Screening films with (100) faces for a specified ionisation energy

The task is to find, among 8 films with (100) faces, a crystal with an ionisation energy of 4.6 eV within 0.1 eV. We use PBEsol in VASP and treat the candidates one by one. The crystal structures used here come from an earlier relaxation with LDA.

Earlier calculations give the band gap of each candidate, as the following table lists.

```
candidate,crystal structure,film,band gap (eV)
ZrSi3O8(100),Cmmm,8.9 Å,1.98
In3As2P(100),C2,18.9 Å,0.59
Si3Ge(100),C2/m,"18.9 Å, H-capped",0.65
Hf3Ti2O10(100),–,"9 Å, Ti at the surface",1.53
Zr2Hf3O10(100),–,"9 Å, Zr at the surface",3.03
GeTe(100),–,"12 Å, Ge at the surface",0.35
HfO2(100),–,"9 Å, Hf at the surface",3.27
SiGeO4(100),Pmn2_1,6.9 Å,1.26
```

Among films with (100) faces, a larger band gap mostly goes with a higher ionisation energy, as earlier results show. The search uses this relation to choose its candidates. We take GeTe(100) first and obtain an ionisation energy of 4.1 eV. The value lies below the target. We therefore choose Si3Ge(100), with a larger band gap of 0.65 eV, and obtain 4.6 eV. Here the result agrees with the target of 4.6 eV, which identifies this crystal as the one sought.